For ZnO (zinc blende), the pressure is sought that gives a density of 5.73 g/cm³, with a tolerance of 0.01 g/cm³. All runs use Tersoff in LAMMPS. The available settings are limited to 0, 2, 4 and 8 GPa, and each run uses one of these.

Starting at 4 GPa, the calculation yields 5.88 g/cm³.

At this stage the result is too high, and pressure raises the density. Setting 0 GPa is therefore run next. It gives 5.73 g/cm³.

This meets the target of 5.73 g/cm³ within the tolerance, and the search stops here.